# Screening crystals with the zinc-blende structure by band gap

Task: which of 8 crystals with the zinc-blende structure has a band gap of 2.21 eV, within 0.10 eV? We calculate the band gap with G0W0@PBEsol in VASP 6.6.1, one candidate at a time. The structures used here come from an earlier relaxation with PBE, which is another method.

For every candidate, the mean atomic mass is known in advance. Here it is.

```
candidate  mean atomic mass (u)
BeTe                       68.3
AlN                        20.5
ZnSe                       72.2
MgO                        20.2
CdTe                      120.0
CuI                        95.2
CuCl                       49.5
BAs                        42.9
```

For crystals with the zinc-blende structure, earlier results show that a higher mean atomic mass mostly goes with a smaller band gap. We use this to pick the next candidate. For AlN, the first candidate, the band gap is 4.76 eV. Too high. We move to a higher mean atomic mass and choose ZnSe, whose mean atomic mass is 72.2 u. The result is 2.06 eV. From the last two points, a straight line suggests a mean atomic mass near 69.3 u. We take BeTe, which has 68.3 u. The result is 2.82 eV. We made three runs toward the target of 2.21 eV. None of them found the wanted crystal. By the search rule and these results, its mean atomic mass should be between 68.3 u and 72.2 u. There is no untried candidate in this range. The closest was ZnSe, with 2.06 eV.